### Pressure required for a given minimum direct gap of VFeSb (half-Heusler)

The question is which pressure gives VFeSb (half-Heusler) a minimum direct gap of 1.025 eV, allowing 0.007 eV. It is settled by G0W0@PBE calculations in VASP. The crystal structures had been relaxed with PBEsol before these calculations. Runs exist for 0, 2, 4, 6 and 8 GPa only.

Starting at 4 GPa yields 1.010 eV. The result falls short of the target. To find the direction, a second run follows at 0 GPa and yields 0.963 eV.

Drawing a straight line through the two latest results puts the target near 5.3 GPa. At 6 GPa, the nearest setting, the result is 1.045 eV. Between 4 GPa and 6 GPa, which are neighbours among the available settings, the result passes through 1.025 eV, yet neither run lands within the tolerance. The search ends with 4 GPa as the closest, at 1.010 eV. Interpolating linearly gives about 4.9 GPa.